Tuning the static permittivity of La2O3 (P-3m1) by strain along [11-20] under uniaxial stress

The static permittivity of La2O3 (P-3m1) should reach 25.94 within 0.05. The strain along [11-20] under uniaxial stress is varied to find the point. Method: PBEsol, program: VASP. The available settings are -2, -1, 0, +1 and +2 %. No others can be run.

At +2 %, the first calculation gives 26.84.

An extreme setting was used for the first run. The value it gave was too high. The search can only move one way from there. +1 % came next. It gave 26.46.

Drawing a straight line through the two latest runs points to about -0.4 %. So the next run is at 0 %, which gives 26.18.

By a straight line through the last two results, the target lies near -0.9 %. -1 % is the closest setting available. It yields 25.94.

The value is within the tolerance. The target was 25.94. Runs made: four runs.